Search over biaxial strain in the (0001) plane for a target minimum direct gap in Na2WSnO6 (R-3)

The question is at which biaxial strain in the (0001) plane the minimum direct gap of Na2WSnO6 (R-3) reaches 2.934 eV, within 0.010 eV. Calculations with PBE in CP2K 2026.2 answer it. The crystal structures were relaxed with PBEsol before these calculations. Runs are available only at -1.5, -0.75, 0, +0.75 and +1.5 %.

Run one is at 0 % and gives 3.003 eV. This lies above the target. A single run cannot show the trend, so the next run is at +1.5 %. The result is 2.859 eV. A straight line through the last two runs reaches the target at about +0.72 %. The nearest available setting is +0.75 %. It gives 2.933 eV. The search finished after three runs. The last result is within the tolerance.

The table below lists all runs described above, in the order in which they were made.

```
strain (%)  minimum direct gap (eV)
0                             3.003
1.5                           2.859
0.75                          2.933
```